# Hf2GeO6 (C2): finding the biaxial strain in the (100) plane that gives a chosen minimum direct gap

We seek the biaxial strain in the (100) plane at which the minimum direct gap of Hf2GeO6 (C2) comes to 4.444 eV, within 0.007 eV. Each run is a calculation with PBE in GPAW. The available runs are limited to 0, +1.2, +2.4 and +3.6 %.

At 0 %, the calculation yields 4.497 eV.
With the first run at the edge of the range and its value too high, one side of the range is closed. The next run is at +2.4 %. Its value is 4.441 eV.
This meets the target of 4.444 eV within the tolerance. The search stops after two runs.
An interpolation between the runs places the exact value of 4.444 eV near +2.27 %.